The question is at which share of Li replaced by Na the Debye temperature of LiLuRhSb (F-43m) reaches 278.8 K, within 2.0 K. Calculations with r2SCAN in the unnamed plane-wave code answer it. Runs are available only at 0, 33.3, 66.7 and 100 %.

Run one is at 66.7 % and gives 288.6 K. This is above the target. A second run at 33.3 % is needed to see the trend. It gives 299.4 K.

A linear estimate from the last two runs puts the target near 97 %. The closest setting is 100 %, which gives 278.3 K. The search finished after three runs. The last result is within the tolerance.